We looked for a crystal with a minimum direct gap of 3.7 eV, within 0.2 eV, among 10 crystals that contain calcium. Each candidate was calculated in turn with PBE in GPAW.

The formation energy of each candidate was known from earlier calculations and is listed in the following table.

```
candidate,structure,formation energy (eV/atom)
Ca4B3SbO10,Cm,-2.626
SrCaTi2O6,I4mm,-3.095
Ca2Cd2SbAsI2,Fmm2,-0.735
CaSnF4,P2_1,-3.022
Ca2Li2SbAs,P4mm,-0.707
CaTiSeO2,P4/mmm,-2.281
Ca3PbF8,Cmmm,-3.502
Ca3ZnF8,Cmmm,-3.443
NaCaLaI6,P312,-1.618
CaMgF4,Pmn2_1,-3.576
```

In choosing among the candidates, use was made of earlier results for crystals that contain calcium: those with a higher formation energy had mostly shown a smaller minimum direct gap. The first candidate was Ca2Cd2SbAsI2, whose minimum direct gap came out at 1.5 eV. Since the result was too low, the search moved to CaTiSeO2, a crystal with a lower formation energy of −2.281 eV/atom. Its value was 1.2 eV. Against expectation, the result for CaTiSeO2 lay further from the target, showing that the formation energy was not all that counted. Further candidates followed. Since the result was too low, the search moved to CaMgF4, a crystal with a lower formation energy of −3.576 eV/atom. Its value was 6.3 eV. A straight line through the two most recent results met the target at a formation energy of about −2.916 eV/atom. Since CaSnF4 came nearest with −3.022 eV/atom, it was taken next and gave 3.8 eV. This crystal was therefore the one sought, and the search ended after four runs.